The target is an electron affinity of 3.71 eV for CdSe (wurtzite), with a tolerance of 0.04 eV. The thickness of a film with (10-10) faces is varied, and each setting is calculated with r2SCAN+D4 in VASP 6.6.1. The crystal structures were relaxed beforehand with another method, r2SCAN. Only the values 3.7, 7.5, 11.2 and 14.9 Å can be sampled in the calculations.

The first run, at 7.5 Å, gives 4.23 eV. The value is too high. With one run, the direction is not yet known. A second run at 11.2 Å gives 4.40 eV. The last change moved the value away from the target. At 3.7 Å, on the other side, the result is 3.71 eV. This value is close enough to the target. The search is complete after three runs.